## Screening crystals that contain tin by mean nearest-neighbour distance

Which of 11 crystals that contain tin has a mean nearest-neighbour distance of 2.55 Å, within 0.03 Å? Candidates are calculated one by one with PBE in GPAW. Available beforehand: mean atomic mass for every candidate.

```
candidate   structure  mean atomic mass (u)
InAgSn             Cm                   114
Sn2PN            R-3m                    71
Si14GeSn         Amm2                    37
Sr2ZrSnO6      P4/mmm                    48
BaFeSnTe4         I-4                   117
SnH2         fluorite                    40
Cd2SnSe3       I4/mmm                    97
Ba3Ti2SnO9     P4/mmm                    51
SrCaSn2O6       Fm-3m                    46
CoSnH3           Cmcm                    36
CuSn        CsCl type                    91
```

Earlier results for crystals that contain tin show that a higher mean atomic mass mostly comes with a larger mean nearest-neighbour distance. This guides the choice of candidate. First candidate: InAgSn. Mean nearest-neighbour distance: 3.09 Å. This is too high, so a crystal with a lower mean atomic mass comes next: Sn2PN, whose mean atomic mass is 71 u. It gives 2.57 Å. Match found after two runs: this is the crystal that was sought.